The aim is to find, among 11 crystals that contain aluminium, one with a maximum zone-centre phonon frequency without LO shift of 364 cm⁻¹ to within 10 cm⁻¹. Each candidate was calculated in turn with SevenNet-l3i5 in SevenNet.

The mean atomic mass is already known for each candidate:

```
candidate   structure  mean atomic mass (u)
Al4GaAs5          R3m                  55.2
AlGa4As4N       I-4m2                  62.0
Zr5AlSiC3         R3m                  54.7
Sc2AlIn3N6       P2/m                  45.4
Al4NiRh2Ir       Pmm2                  70.6
LaYAl2O6        Fm-3m                  37.8
AlFe3Ni3Sb       Amm2                  61.5
VAlGe            Fdd2                  50.2
ZrAlN2          P-3m1                  36.6
Zr5Al2C3         R-3m                  54.6
Al3P2N          I-4m2                  26.2
```

Earlier results for crystals that contain aluminium suggest that the maximum zone-centre phonon frequency without LO shift is mostly lower where the mean atomic mass is higher, and the search uses this as a guide. The first candidate is AlFe3Ni3Sb, with a maximum zone-centre phonon frequency without LO shift of 288 cm⁻¹. Below the target, hence a lower mean atomic mass: Al4GaAs5, with 55.2 u, gives 360 cm⁻¹. So this is the one, and the search is complete after two runs.